The task is to find the biaxial strain in the (010) plane that gives Li2AlGaO4 (C2/m) a mean nearest-neighbour distance of 1.938 Å, to within 0.003 Å. The mean nearest-neighbour distance is calculated with PBEsol in VASP. Only the settings -3, -1.5, 0, +1.5 and +3 % can be computed.

At 0 %, the calculation yields 1.976 Å. The value so far is too high. It is known that stretching a crystal usually moves its atoms apart. The next setting is therefore -1.5 %, on the side this points to. It gives 1.958 Å. The last two runs define a straight line. It meets the target at roughly -3.2 %, so the next run is at -3 %. The value is 1.939 Å. This lies within the tolerance. The search ends here.

For reference, the next table records every run in this section. The rows follow the order in which the runs were made.

```
strain (%)  mean nearest-neighbour distance (Å)
0                                         1.976
-1.5                                      1.958
-3                                        1.939
```